### Finding the share of B replaced by Ga that gives CsBSe3 (P2_1/c) a chosen mean nearest-neighbour distance

Runs with PBE in SIESTA 5.4.2 are used to find the share of B replaced by Ga that brings the mean nearest-neighbour distance of CsBSe3 (P2_1/c) to 2.63 Å, within 0.01 Å. The choice is limited to 0, 25, 50, 75 and 100 %, since runs are possible only there.

Starting at 100 %, the value is 2.70 Å. At the first setting, which lies at one end of those available, the value is too high. It follows that the next candidate is 50 %. This run gives 2.53 Å.

Through the last two results, a straight line meets the target at about 79 %, so the next run is at 75 %. It gives 2.62 Å. The search therefore ends, since the result is within the tolerance.

The table below lists all runs in the order in which they were made.

| share replaced (%) | mean nearest-neighbour distance (Å) |
|---|---|
| 100 | 2.70 |
| 50 | 2.53 |
| 75 | 2.62 |